Candidates for a given bulk modulus among crystals that contain lanthanum

Among 11 crystals that contain lanthanum, a crystal with a bulk modulus of 152.64 GPa, within 5.00 GPa, is sought. Candidates are calculated one after the other with SevenNet-l3i5 in SevenNet.

The formation energy of each candidate, as known from earlier calculations, is listed in the following table.

\begin{tabular}{lrr}
\hline
candidate & structure & formation energy (eV/atom) \\
\hline
LaScAlBiO6 & R3 & -2.6228 \\
Li2La & cubic Laves & 0.0818 \\
LaAl2BiO6 & P4/mmm & -2.6637 \\
LaGdCuO4 & Cmcm & -2.6364 \\
LaScSi2O7 & C2 & -3.1753 \\
La9Pd5Pt & P1 & -0.7298 \\
LaTiAsO6 & P312 & -2.5379 \\
La2MnFeSi2 & P-4m2 & -0.5601 \\
Li3La2YO6 & C2/m & -2.7646 \\
La4B2O5 & C2/m & -2.4859 \\
La3LuZr4O14 & R-3m & -3.4463 \\
\hline
\end{tabular}

The selection is guided by a trend seen in earlier results for crystals that contain lanthanum: where the formation energy is higher, the bulk modulus is mostly lower.

A first calculation was made for La9Pd5Pt, giving 44.74 GPa. The value is too low. The search moves to a lower formation energy. For LaScSi2O7, with -3.1753 eV/atom, the result is 131.76 GPa. Since the result was too low, La3LuZr4O14 was chosen next for its lower formation energy of -3.4463 eV/atom. A value of 157.88 GPa was obtained. The search has been concluded without a match. On the basis of the results obtained so far and the rule used to guide the search, the wanted crystal is expected to have a formation energy between -3.4463 eV/atom and -3.1753 eV/atom, but none of the untried candidates falls in that range. The closest result, 157.88 GPa, was obtained for La3LuZr4O14.